Calculations with PBEsol in FLEUR MaX-R8.1 are used to identify which of 13 crystals that contain chlorine has an effective electron mass of 0.21 mₑ, within 0.02 mₑ. The candidates are treated one at a time.

Earlier calculations provide the band gap for each candidate, as given in the following table.

| candidate | band gap (eV) |
|---|---|
| Cs2AgSbCl6 (Fm-3m) | 1.12 |
| Cs2SnPbCl6 (P4/mmm) | 1.04 |
| K4I3Cl (Pm-3m) | 4.04 |
| SrICl (half-Heusler) | 4.10 |
| ZrPCl (P-4m2) | 0.42 |
| Cs3NaCl4 (Pm-3m) | 4.06 |
| LiCl (rock salt) | 6.32 |
| SrClF (P4/nmm) | 5.72 |
| Na3BrCl2 (P-6m2) | 3.85 |
| K2TlBiCl6 (Fm-3m) | 1.70 |
| Cs2BrCl (P4/mmm) | 4.70 |
| Cs2PtCl6 (Fm-3m) | 1.93 |
| Rb4ClF3 (Pm-3m) | 5.14 |

Within crystals that contain chlorine, earlier results show a larger effective electron mass mostly accompanying a larger band gap, which guides the selection.

The first crystal calculated is Cs2BrCl, with the result 0.31 mₑ. The result lies above the target. Moving to a smaller band gap, the next candidate is Na3BrCl2, at 3.85 eV, and it gives 0.37 mₑ. For Na3BrCl2, the result deviates further from the target, which the rule of thumb does not predict. Factors other than the band gap evidently contribute, and the search continues. As the value exceeds the target, the next candidate is chosen with a smaller band gap. This is Cs2PtCl6 (1.93 eV), which yields 0.83 mₑ. Against the rule of thumb, Cs2PtCl6 lies further from the target than the previous candidate. The band gap alone therefore does not determine the result, and the search proceeds. With the value too high, ZrPCl is chosen next for its smaller band gap of 0.42 eV. Its result is 0.21 mₑ. This crystal is therefore the one sought, and the search ends.